The search is for a crystal among 9 films with (100) faces that contain nickel whose maximum atomic spin moment is 0.66 μB within 0.09 μB. Calculations with PBE in the unnamed code are done for one candidate at a time.

The following table lists the previously calculated mean nearest-neighbour distance of each candidate.

```
candidate       crystal structure                    film  mean nearest-neighbour distance (Å)
Fe2CoNi(100)                 Imm2                   7.4 Å                               2.4148
Ni2CuPt(100)                    –  9 Å, Cu at the surface                               2.5200
FeNi(100)                    C2/m                   8.3 Å                               2.4699
TiAl2Ni(100)               I4/mmm                   6.5 Å                               2.5827
FeNi3(100)                 I4/mmm                   7.1 Å                               2.4472
NiPt(100)                    C2/m                   4.4 Å                               2.5754
Sr2NiMoO6(100)               I4/m                   5.6 Å                               1.9561
Ni3Pt(100)                   C2/m                   4.2 Å                               2.4914
Ni2PdPt(100)                    –  9 Å, Pd at the surface                               2.5579
```

The choice was guided by a trend seen in earlier results for films with (100) faces that contain nickel: a larger mean nearest-neighbour distance mostly comes with a smaller maximum atomic spin moment. The first candidate is FeNi3(100), for which a maximum atomic spin moment of 3.02 μB is obtained. The value is too high. A candidate with a larger mean nearest-neighbour distance, TiAl2Ni(100) at 2.5827 Å, was calculated next and yields 0.62 μB. This is therefore the crystal that was being looked for, with the target of 0.66 μB met within tolerance.